### Which biaxial strain in the (001) plane gives AlNi (CsCl type) the volume per atom we want?

At which biaxial strain in the (001) plane does the volume per atom of AlNi (CsCl type) reach 11.927 Å³, within 0.006 Å³? I answer this with MEAM calculations in LAMMPS. Keep in mind that the calculations cover just -1, -0.5, 0, +0.5 and +1 %. Values in between were not computed.

I begin with +1 %, which yields 11.954 Å³.

The value so far is too high. Since stretching a crystal usually gives it more volume, I know which side to search on, and I try 0 % next. It gives 11.907 Å³.

By a straight line through the two most recent points, the target lies at about +0.43 %. At +0.5 %, the closest setting I can use, I get 11.938 Å³.

The search ends without a match. The target of 11.927 Å³ lies between the results for 0 % and +0.5 %, which are neighbours, yet both miss the tolerance. I report +0.5 % as the closest, with 11.938 Å³. Interpolating linearly between the two gives about +0.32 %.